Here we have 8 crystals of two elements, and we want the one whose minimum direct gap is 1.890 eV, give or take 0.060 eV. The minimum direct gap of each candidate gets calculated with AM05 in Elk, one after the other. Just so it's clear where the structures come from, they had been relaxed with LDA beforehand, not with the method used for these values. What we have to start with is the mean atomic mass of each one:

```
candidate             mean atomic mass (u)
Na2Se (antifluorite)                  41.7
CdS (wurtzite)                        72.2
AlSb (wurtzite)                       74.4
CdSe (wurtzite)                       95.7
CdTe (wurtzite)                      120.0
WO3 (ReO3 type)                       58.0
SiGe (zinc blende)                    50.4
Li2Se (antifluorite)                  31.0
```

Earlier results for crystals of two elements show that those with a higher mean atomic mass mostly have a smaller minimum direct gap, so we use that to choose. The search opens with Li2Se, with a minimum direct gap of 3.676 eV. The value is too high. A crystal with a higher mean atomic mass is taken next, AlSb (74.4 u), and gives 1.043 eV. Drawing a straight line through these two points, the target falls near a mean atomic mass of 60.4 u. Closest among the remaining crystals is WO3 (58.0 u), which gives 1.660 eV. Taking a straight line through the last two results, the target lands at a mean atomic mass near 51.9 u, so we try SiGe, at 50.4 u, and get 1.921 eV. That matches 1.890 eV, so the search ends here after four runs.